The question is at which pressure the c-axis phonon-limited electron mobility at 300 K of ZnO (wurtzite) reaches 212.42 cm²/(V s), within 4.00 cm²/(V s). It is answered by calculations with PBEsol in Quantum ESPRESSO. Mobilities combine HSE06 bands (VASP) with GGA electron–phonon couplings (Quantum ESPRESSO). At settings other than 0, 4, 8 and 12 GPa, no runs could be done.

The search begins at 0 GPa, where the result is 266.21 cm²/(V s). Since the search began at an end of the range and the result there is too high, only one side of the range is left to examine. The calculation at 8 GPa gives 211.29 cm²/(V s).

With this value the tolerance is met, and the search is complete. By interpolation between the runs, the setting that gives exactly 212.42 cm²/(V s) is about 7.84 GPa.